At which pressure does the mean nearest-neighbour distance of LiMgAs (half-Heusler) reach 2.5413 Å, within 0.0100 Å? This is answered with MS2 calculations in GPAW. The calculations are limited to 0, 5, 10 and 20 GPa, and no other settings are possible.

We start at 0 GPa and obtain 2.6664 Å.
The value so far is too high. Since pressure usually brings the atoms closer together, the next setting should lie on the side that corrects this, so the next run uses 5 GPa. It gives 2.5945 Å.
A linear estimate through the two latest runs points to about 8.7 GPa. Taking the nearest setting, 10 GPa, we obtain 2.5406 Å.
Since this lies within the tolerance, the setting is accepted and the search ends.